Crystal selection by defect formation energy among point defects in crystals that contain magnesium

Target: defect formation energy of 2.8 eV, tolerance 0.3 eV. Candidates: 9 point defects in crystals that contain magnesium. Method: PET-OMat-S. Program: UPET. Calculations are made one candidate at a time.

Values of outward shift of the neighbours for all candidates are available from earlier calculations and are given in the table.

| candidate | crystal structure | defect | mean outward shift of neighbours (Å) |
|---|---|---|---|
| Mg3HgSeS3 | Pm | Hg vacancy, cell of 31 atoms | -0.366 |
| MgCu4Sn | F-43m | Sn vacancy, cell of 23 atoms | -0.047 |
| Mg6Zn2BN | P4/mmm | Zn vacancy, cell of 39 atoms | 0.090 |
| Mg2ZnCdTe4 | Cm | Te vacancy (next to 1 Cd, 2 Mg and 1 Zn), cell of 31 atoms | -0.137 |
| SrMg4Ti | P-6m2 | Mg-on-Ti antisite, cell of 36 atoms | -0.060 |
| MgZn2O3 | Cmc2_1 | Zn vacancy (site 1 of 2), cell of 23 atoms | 0.180 |
| CaMgO4 | P2_1/c | Ca vacancy, cell of 23 atoms | 0.254 |
| Mg6ZnCdO8 | P4/mmm | Zn-on-Mg antisite (site 2 of 3), cell of 32 atoms | 0.029 |
| Mg4ZnO5 | R-3m | Mg vacancy (site 1 of 2), cell of 39 atoms | 0.127 |

Selection rule, valid for point defects in crystals that contain magnesium: a larger outward shift of the neighbours mostly indicates a higher defect formation energy, according to earlier results.

Starting with the Hg vacancy in Mg3HgSeS3, the calculation yields a defect formation energy of 2.0 eV.

The value is too low. The Te vacancy in Mg2ZnCdTe4, with its larger outward shift of the neighbours of -0.137 Å, is calculated next and yields 2.9 eV.

The value lies within the tolerance around the target of 2.8 eV, so this crystal is the one sought.